Target: band gap of Na2TaNbO6 (R3) equal to 3.10 eV, within 0.01 eV. The biaxial strain in the (0001) plane needed is found from r2SCAN calculations in VASP. The available settings are limited to -1, 0, +1 and +2 %.

A first run at 0 % gives 3.26 eV.

This is too high. The direction is not known from one run, so a second run is made at +2 %. It gives 3.10 eV. The value is within the tolerance, and the search was stopped here, after two runs.